The question is which biaxial strain in the (0001) plane brings the volume per atom of ZnCdO2 (P3m1) to 13.70 Å³ within 0.03 Å³. It is answered by runs with PBEsol in Quantum ESPRESSO. The available settings are limited to -2.4, -1.2, 0, +1.2 and +2.4 %.

The first run is at +1.2 % and gives 14.04 Å³. So far the value is too high. It is known that stretching a crystal usually gives it more volume. This points to -1.2 % as the next setting. The result is 13.70 Å³. This is within the tolerance of the target. The search ends with two runs in total.